Among 9 crystals that contain zinc, the aim was a formation energy of −0.63 eV/atom to within 0.07 eV/atom. Each candidate was calculated in turn with r2SCAN+rVV10 in the unnamed code.

The volume per atom of each candidate was known from earlier calculations:

| candidate | structure | volume per atom (Å³) |
|---|---|---|
| HgZnTe2 | I-42d | 31.16 |
| Mg4Zn2CdO7 | C2/m | 9.96 |
| ZnMoO4 | P2/c | 10.77 |
| ZnBe3TeSe2S | Cm | 18.92 |
| Zn2HgSe3 | P1 | 22.10 |
| ZnO | P4/nmm | 13.12 |
| ZnFeC2O6 | R-3 | 9.35 |
| Zn2GeSnO6 | R3 | 10.51 |
| ZnGeN2 | P-6m2 | 12.66 |

We relied on a trend seen earlier for crystals that contain zinc, where those with a larger volume per atom mostly also had a higher formation energy. The first candidate was Zn2GeSnO6, with a formation energy of −1.80 eV/atom. This was too low, so the next candidate had a larger volume per atom: ZnBe3TeSe2S, at 18.92 Å³. It gave −0.81 eV/atom. A straight line through the last two results put the target at a volume per atom of about 20.45 Å³. Of those left, Zn2HgSe3 came nearest, at 22.10 Å³, and gave −0.50 eV/atom. The results from three runs and the search rule narrowed the volume per atom of the wanted crystal to between 18.92 Å³ and 22.10 Å³. No untried candidate fell inside those bounds, so the search ended without a find. The closest value obtained was −0.50 eV/atom, for Zn2HgSe3.